Among 13 crystals of four elements, one with a density of 7.8 g/cm³ to within 0.3 g/cm³ is sought. Each candidate in turn is calculated with PBE in SIESTA. The search can draw on the mean atomic mass of each candidate, already known and given in the table below.

\begin{tabular}{lr}
\hline
candidate & mean atomic mass (u) \\
\hline
Al2GaIn2Sb5 (C2) & 96.2 \\
PdPt2RuGe4 (Pm) & 111.0 \\
HfVSiGe (Pmm2) & 82.5 \\
ZrTiPb2O6 (I4mm) & 64.9 \\
Hf2TiC2N (P3m1) & 73.8 \\
NaZn2CuH6 (Fm-3m) & 22.3 \\
SrMgFeH6 (F-43m) & 19.3 \\
Ba2CuI2Cl4 (I4/mmm) & 81.5 \\
CaTaVO6 (F-43m) & 40.9 \\
Ba2ScNbO6 (Fm-3m) & 50.9 \\
ZnCdHg8S10 (C222) & 105.2 \\
AlGaIn2Se6 (P-6m2) & 80.0 \\
Mg3AlGaO6 (R3m) & 24.1 \\
\hline
\end{tabular}

Among crystals of four elements, a higher mean atomic mass has mostly gone together with a higher density in earlier results, and the choice of candidates follows this trend.

For Mg3AlGaO6, the first candidate, the calculated density is 3.5 g/cm³. Too low a result calls for a higher mean atomic mass. The choice falls on Hf2TiC2N, whose mean atomic mass is 73.8 u, and it gives 10.5 g/cm³. A straight line through the last two results puts the target at a mean atomic mass of about 54.6 u. Among the crystals left, Ba2ScNbO6 comes nearest, with 50.9 u, and it gives 5.9 g/cm³. The last two results, joined by a straight line, point to a mean atomic mass of about 60.4 u. The next candidate is ZrTiPb2O6, whose mean atomic mass of 64.9 u comes closest, and it gives 7.8 g/cm³. The result agrees with 7.8 g/cm³ within the tolerance, which identifies this crystal as the one sought.